## Selecting from crystals of three elements by mean nearest-neighbour distance

The target is a mean nearest-neighbour distance of 1.703 Å, with a tolerance of 0.040 Å, among 14 crystals of three elements. Each candidate is calculated in turn with PBE in VASP 6.6.1. For each candidate, the table gives the mean atomic mass, which is known beforehand.

| candidate | structure | mean atomic mass (u) |
|---|---|---|
| ZnCuH4 | Cmmm | 22.2 |
| V4InC3 | P6_3/mmc | 44.3 |
| Li2PdSe2 | Immm | 55.6 |
| Pd3PtSi4 | Pm | 78.3 |
| SiSn3O8 | P3m1 | 42.7 |
| Cr3SiO8 | Pmmm | 26.0 |
| Mn2BiSb | P-6m2 | 110.2 |
| GdCuSb | P6_3/mmc | 114.2 |
| Ca3GeS | Pm-3m | 45.0 |
| Zr3CN2 | I4/mmm | 52.3 |
| CoCu2Ru | Heusler | 71.8 |
| W5Mo3N8 | Cm | 82.4 |
| Mg3SeO2 | P-3m1 | 30.6 |
| TiAl4Mo | Amm2 | 42.0 |

Within crystals of three elements, earlier results point to a larger mean nearest-neighbour distance for those with a higher mean atomic mass, in most cases. This serves as a guide in the search. The search begins with Cr3SiO8, which gives 1.863 Å. With the result too high, ZnCuH4 follows, having a lower mean atomic mass of 22.2 u. It gives 1.723 Å. This crystal is the one that was looked for, found after two runs.